This entry seeks a crystal with a minimum optical phonon frequency of 26.54 cm⁻¹, within 5.00 cm⁻¹, among 11 crystals of three elements. Each candidate is calculated in turn with PBE, using the unnamed code.

Earlier calculations give the volume per atom of every candidate, as set out in the following table.

| candidate | structure | volume per atom (Å³) |
|---|---|---|
| TaNbN2 | P-3m1 | 10.9 |
| Fe5Ni4Pt | Pmmm | 11.9 |
| YSc2N3 | C2/m | 12.6 |
| Nb2Pd3Te8 | Pbam | 28.9 |
| Ge3Sn3P8 | R3 | 23.0 |
| Cs2IBr | R-3m | 55.3 |
| BaSrSi4 | P-3m1 | 24.5 |
| Si2Ge3Pb | Cm | 25.3 |
| NiPtSn2 | P-3m1 | 19.2 |
| Al5Ni2Cu3 | P4/mmm | 12.8 |
| Ga3InP4 | Amm2 | 22.2 |

Within crystals of three elements, earlier work shows that a lower minimum optical phonon frequency is mostly found together with a larger volume per atom, and candidates are chosen accordingly.

Starting with Al5Ni2Cu3, one obtains 77.54 cm⁻¹.

With the result above the target, Si2Ge3Pb follows, having a volume per atom of 25.3 Å³, which is larger. Its result is 47.02 cm⁻¹.

A straight line through the last two results puts the target at a volume per atom of about 33.7 Å³. Of the candidates left, Nb2Pd3Te8 comes nearest (28.9 Å³), and it gives 10.34 cm⁻¹.

Outcome: no match found. The results gathered, taken together with the rule that steered the search, place the volume per atom of the wanted crystal between 25.3 Å³ and 28.9 Å³. No remaining candidate has a volume per atom in that interval. Closest result: Nb2Pd3Te8, with 10.34 cm⁻¹.